# Screening of crystals that contain platinum for a target density

Among 14 crystals that contain platinum, one with a density of 17.08 g/cm³, within 0.40 g/cm³, was sought. The density was calculated for one candidate at a time with VASP 6.6.1 at the PBEsol level. For all candidates, the mean atomic mass was known beforehand. The values are given below.

| candidate | structure | mean atomic mass (u) |
|---|---|---|
| Ti2Pt2SnPb | P-4m2 | 135.30 |
| PtSn3Se2S6 | C2 | 75.13 |
| GaCuAgPt | Pmmm | 109.05 |
| VPt4Ge | P-6m2 | 150.65 |
| PtB | NiAs type | 102.95 |
| PdPt3Te8 | R-3 | 142.71 |
| Fe3Pt | P4/mmm | 90.65 |
| MnCo2Ni4Pt | I4/mmm | 75.33 |
| Al6PtRh4Ir | P4/mmm | 80.07 |
| Mn6NiPt | P4/mmm | 72.93 |
| Tl2Pt10AsP | Pmmm | 176.10 |
| Al4CoNi2Pt | P4/mmm | 59.92 |
| TaPt2Te6 | C2/m | 148.52 |
| LaPt2Si2 | I4/mmm | 117.05 |

Earlier results for crystals that contain platinum show that those with a higher mean atomic mass mostly have a higher density. This is used to guide the choice of candidates. A first calculation for Mn6NiPt gave 11.04 g/cm³. Since the last result was too low, a candidate with a higher mean atomic mass was taken. For Ti2Pt2SnPb (135.30 u), 11.28 g/cm³ was obtained. The value falls short of the target. Accordingly, Tl2Pt10AsP, whose mean atomic mass is higher at 176.10 u, was calculated next and yielded 18.10 g/cm³. Since the last result was too high, a candidate with a lower mean atomic mass was taken. For VPt4Ge (150.65 u), 16.90 g/cm³ was obtained. The target of 17.08 g/cm³ is thus met within the tolerance, and the search is concluded after four runs.